For ZrNb3 (Cmmm), we want the biaxial strain in the (001) plane that gives an in-plane stress of 2.38 GPa within 0.30 GPa. Calculations with PET-OMat-S in UPET settle this. The set of possible settings is limited to -2.4, -1.2, +1.2 and +2.4 %.

Our first run is at +2.4 %. It yields 3.08 GPa. The value so far is too high. Since more stretching needs more tensile stress, the next run uses -1.2 %, which gives -1.21 GPa. The runs at -1.2 % and +2.4 % bracket the target. A run at +1.2 %, between the two, gives 1.49 GPa. The search stops without a setting that hits 2.38 GPa within the tolerance. The results for the neighbouring settings +1.2 % and +2.4 % bracket the target, and +2.4 % is the closer of the two, at 3.08 GPa. A linear estimate places the target at roughly +1.9 %.

The runs described above are listed here in the sequence in which they were done.

```json
[
  {"strain (%)": 2.4, "in-plane stress (GPa)": 3.08},
  {"strain (%)": -1.2, "in-plane stress (GPa)": -1.21},
  {"strain (%)": 1.2, "in-plane stress (GPa)": 1.49}
]
```